How biaxial strain in the (001) plane controls the volume per atom of CoNiW2 (Pmmm)

We look for the biaxial strain in the (001) plane that gives CoNiW2 (Pmmm) a volume per atom of 13.56 Å³, to within 0.02 Å³. Each run is a PBE calculation in VASP. Only a limited set of settings is available. It consists of 0, +0.75, +1.5 and +2.25 %.

The first run, at 0 %, gives 13.28 Å³. Our value is too low. Because stretching a crystal usually gives it more volume, the search moves toward +0.75 %. That run gives 13.42 Å³. By a straight line through the last two points, the target lies at about +1.50 %. The run at +1.5 %, the nearest setting, gives 13.57 Å³. The result matches 13.56 Å³ within the tolerance. We stop here.

The table below lists every run described above, in the order in which it was made.

| strain (%) | volume per atom (Å³) |
|---|---|
| 0 | 13.28 |
| 0.75 | 13.42 |
| 1.5 | 13.57 |